Our question is at what strain along [010] under uniaxial stress the density of GeSn3O8 (Immm) reaches 6.828 g/cm³, allowing a tolerance of 0.006 g/cm³. To answer it, we run calculations with rigid-ion Morse in LAMMPS 22 Jul 2025. Only -1.5, -0.75, 0, +0.75 and +1.5 % are available as settings for the runs, and any answer must be chosen from among them.

The first run is made at 0 % and gives a value of 6.813 g/cm³. Because the current value is too low, we need to push it the other way. Here a basic physical fact helps: stretching a crystal usually lowers its density. Following it, we choose −1.5 % and obtain 6.870 g/cm³. One of the runs at −1.5 % and 0 % is above the target and the other below, so we choose −0.75 % in between. The result is 6.842 g/cm³. Here the search ends without a match. The settings −0.75 % and 0 % sit next to each other, and the target 6.828 g/cm³ falls between their results, but both miss it by more than the tolerance allows. The nearest is −0.75 %, which gives 6.842 g/cm³, and drawing a straight line between the two results suggests the target would be met at about −0.39 %.